**Selecting from crystals that contain arsenic by their densities**

Among 13 crystals that contain arsenic, the task is to identify a crystal whose density equals 4.364 g/cm³ within 0.100 g/cm³. Each candidate in turn is calculated with PBEsol in the unnamed code. The known values of the mean atomic mass for the candidates are collected in the following table.

```
candidate            mean atomic mass (u)
In3SbAsP (Imm2)                      95.4
Al2BSb2As (Cm)                       63.9
Ca3Ag3AsP2 (P3)                      64.5
CsAsH2O4 (P2_1/m)                    34.2
AlGa2AsN2 (Pm)                       44.9
Ga4AsP3 (P3m1)                       55.8
ZrAs (NiAs type)                     83.1
AlGaIn2As4 (Pm)                      78.3
Ta2V2Si4As3P (I4mm)                  69.3
Al3InAs2P2 (C2)                      50.9
Ga6AsP5 (P3m1)                       54.0
Ba2ZnAsN (P2_1/m)                    85.8
Al3Ga3AsP5 (Cm)                      43.3
```

Earlier results for crystals that contain arsenic indicate that a higher mean atomic mass mostly goes together with a higher density. The choice of candidates was based on this.

Starting with Al3InAs2P2, the calculated density is 3.722 g/cm³. This is too low, so a crystal with a higher mean atomic mass is tried next: Al2BSb2As, whose mean atomic mass is 63.9 u. It gives 4.605 g/cm³. As this is above the target, the next candidate is Ga4AsP3, whose mean atomic mass of 55.8 u is lower. Its calculation yields 4.478 g/cm³. The value exceeds the target, and the search therefore moves to a lower mean atomic mass. For Ga6AsP5, with a mean atomic mass of 54.0 u, the result is 4.373 g/cm³. This crystal is therefore the one that was sought, found after four runs.